At which biaxial strain in the (100) plane does the volume per atom of AlIn3AsN3 (Pm) reach 16.4 Å³, within 0.1 Å³? Calculations with PET-OMat-S+D3(BJ) in UPET answer this. Runs are possible at -2.4, -1.2, 0, +1.2 and +2.4 %, and not at any setting in between.

The search starts at 0 %, with a result of 17.0 Å³.

Here the value is too high, and stretching a crystal usually gives it more volume. This points to -1.2 % as the next setting, which yields 16.7 Å³.

A linear estimate from the last two results places the target near -2.4 %, so the next run is at -2.4 %, the closest setting. It gives 16.4 Å³.

This meets the target of 16.4 Å³ within the tolerance, and no further runs are needed.

The table below lists every run described above, in the order in which it was made.

| strain (%) | volume per atom (Å³) |
|---|---|
| 0 | 17.0 |
| -1.2 | 16.7 |
| -2.4 | 16.4 |